Calculations with r2SCAN in GPAW determine the biaxial strain in the (010) plane at which the band gap of MnSiN2 (Pna2_1) comes to 2.48 eV, within 0.01 eV. Calculations are available only at -1, -0.5, 0, +0.5 and +1 %.

First run: -1 %, with 2.34 eV. Since the first run, at an extreme setting, came out too low, only the settings on one side remain. Setting 0 % follows and gives 2.44 eV. The last two runs, joined by a straight line, reach the target at about +0.40 %. The run at +0.5 %, the nearest setting, yields 2.48 eV. This meets the target within the tolerance, and no further runs are needed.